The aim here is to find the pressure at which ZrZn2 (cubic Laves) has a volume per atom of 16.11 Å³, give or take 0.04 Å³. Each run uses PET-MAD-S 1.6 in UPET. Runs can be done only at 0, 2, 4 and 6 GPa, and at no other settings.

First up is 0 GPa, giving 16.41 Å³. The value so far is too high. Since pressure lowers the volume per atom, the next run uses 4 GPa, which gives 15.83 Å³. By a linear estimate from the last two points, the target sits at about 2.1 GPa. The run at 2 GPa, the closest available, gives 16.11 Å³. This result is within tolerance, and the search is done.